Among 9 films that contain aluminium, we look for one with an ionisation energy of 4.89 eV, to within 0.07 eV. Candidates are calculated one after another with PBEsol in GPAW. The following table lists the band gap of each candidate, known from earlier calculations.

| candidate | crystal structure | film | band gap (eV) |
|---|---|---|---|
| AlGa3Sb4(11-20) | P3m1 | 10.8 Å | 0.869 |
| AlPO4(100) | I-4 | 10.1 Å | 3.915 |
| AlInSbAs(11-20) | R3m | 3.9 Å | 0.945 |
| AlInO3(11-20) | R3m | 8.1 Å | 1.607 |
| AlIn5As6(010) | Cm | 19.1 Å | 0.534 |
| AlIn2As3(010) | Imm2 | 18.9 Å | 0.744 |
| ScAlN2(11-20) | P3m1 | 5.0 Å | 1.765 |
| AlAgS2(110) | I-42d | 9.9 Å | 2.001 |
| AlB3As2P2(010) | Cm | 3.4 Å | 1.317 |

The choice is guided by earlier results for films that contain aluminium: in these, a larger band gap mostly comes with a higher ionisation energy. The search begins with AlAgS2(110), which gives 6.06 eV. Since the value exceeds the target, we move to a smaller band gap and take AlInSbAs(11-20), whose band gap is 0.945 eV. The result is 4.93 eV. The result is within the tolerance, so this is the crystal that was looked for.